At which pressure does the volume per atom of ScTaO4 (P-4m2) reach 10.06 Å³, within 0.02 Å³? Calculations with LDA in VASP answer this. Calculations can be done at 0, 2, 4 and 8 GPa and at no other setting.

The first run, at 0 GPa, gives 10.15 Å³. It is known that pressure lowers the volume per atom. With the current value too high, the search continues at 4 GPa, which yields 9.96 Å³.

A straight line through the last two runs reaches the target at about 1.9 GPa. The nearest setting available is 2 GPa, which gives 10.05 Å³. This is within the tolerance, and the search ends.